For Ge2SiN4 (Cc) I look for the pressure that brings the minimum direct gap to 2.867 eV, give or take 0.030 eV, using PBEsol in Quantum ESPRESSO 7.5. My calculations are restricted to 0, 4, 8 and 16 GPa, so the answer has to come from those runs.

Run 1, at 0 GPa, gives 2.680 eV. Result of the first run too low, and that run used the extreme setting at its end of the range. So I can only move one way. 4 GPa gives 2.866 eV. That is within the tolerance, so I stop here after two runs.